### Tuning the density of PtIr5W6 (Pmm2) by pressure

I need the pressure at which PtIr5W6 (Pmm2) has a density of 21.1 g/cm³, with a tolerance of 0.1 g/cm³. To find it I ran PET-OMat-S calculations in UPET at several settings. Only the following settings can be run: 0, 2.5, 5 and 10 GPa.

Starting point: 0 GPa, with a result of 20.5 g/cm³. Status: the value is too low. From physics, pressure raises the density. I therefore ran 5 GPa next, which returned 20.8 g/cm³.

From the last two runs, a linear estimate points to about 10.0 GPa, so I chose 10 GPa as the nearest available setting. It gives 21.1 g/cm³. That meets the target within tolerance. I ended the search after three runs.